### Tuning the band gap of GaAlN2 (R-3m) by varying the pressure

This search looked for the pressure that gave GaAlN2 (R-3m) a band gap of 2.742 eV, within 0.020 eV. The band gap was calculated with PBE, using FLEUR MaX-R8.1. Before these calculations, all structures had been relaxed with PBEsol. For this question, the available settings were 0, 3, 6 and 12 GPa, and each run used one of these values.

The first setting tried was 3 GPa, and the result was 2.475 eV. The value was below the target. Since one run could not show the direction, a second run was made at 0 GPa, which gave 2.383 eV.

A linear estimate based on the last two runs gave about 11.7 GPa. The run at the nearest available setting, 12 GPa, gave 2.734 eV. This result was close enough to the target of 2.742 eV, and the search was stopped after three runs.